# Finding the shear strain between [001] and [010] that gives Ge2SnSe3 (Cm) a chosen mean nearest-neighbour distance

The target is a mean nearest-neighbour distance of 2.6776 Å for Ge2SnSe3 (Cm). A deviation of up to 0.0007 Å is acceptable. We change the shear strain between [001] and [010] and calculate with PBEsol in GPAW. Keep in mind that only a few settings are available. They are 0, +1.5, +3 and +4.5 %.

At 0 %, the first calculation yields 2.6840 Å. The first run sat at one end of the range of settings, and its result came out too high. That leaves settings on one side only. The next run, at +3 %, gives 2.6736 Å. A linear estimate from the last two runs points to about +1.8 %. We cannot use that exact value. The closest setting is +1.5 %, and it gives 2.6775 Å. With 2.6775 Å at +1.5 %, we are within the tolerance. So +1.5 % is our result. The search needed three runs.